The aim is to find the biaxial strain in the (001) plane at which ZrInCuBi (P4/nmm) has an in-plane stress of 1.35 GPa, to within 0.30 GPa. Each run uses MACE-MPA-0 in MACE 0.3.16. Runs can be performed at -2, -1, +1 and +2 % and at no other settings.

At -2 %, the starting point, the result is -3.01 GPa. The value so far is too low. Since more stretching needs more tensile stress, the next setting is +1 %. It gives 1.20 GPa. The target was 1.35 GPa. This result is within the tolerance, so no further run is needed.